# Tuning the band gap of Al3As2P (P3m1) through the shear strain between [11-20] and [0001]

The band gap of Al3As2P (P3m1) should come to 2.03 eV, within 0.01 eV. The question is which shear strain between [11-20] and [0001] achieves this, and HSE06+D3(BJ) calculations in the unnamed plane-wave code settle it. The crystal structures were relaxed beforehand with PBE. Runs were possible at a fixed set of values, namely 0, +1.5, +3 and +4.5 %.

The first run, at 0 %, gives 2.08 eV. Starting at one end of the range gave a value above the target. The search can now only go in one direction. It continues with +1.5 %. The result there is 2.03 eV. That is within the tolerance, so the search ends here.